The aim was a lattice parameter c of 4.419 Å for CO2 (rutile), within 0.009 Å, by varying the pressure. Calculations used r2SCAN+rVV10 in VASP 6.6.1. Only 0, 1, 2 and 4 GPa are available as settings for the runs.

We started at 0 GPa. This gives 4.596 Å. The current result is too high. Because pressure usually shortens the lattice parameters, the search moved to 2 GPa, which gave 4.497 Å.

The linear estimate is 3.6 GPa. The nearest setting we can use is 4 GPa. It gives 4.423 Å. The result is close enough to 4.419 Å, so no further runs were needed.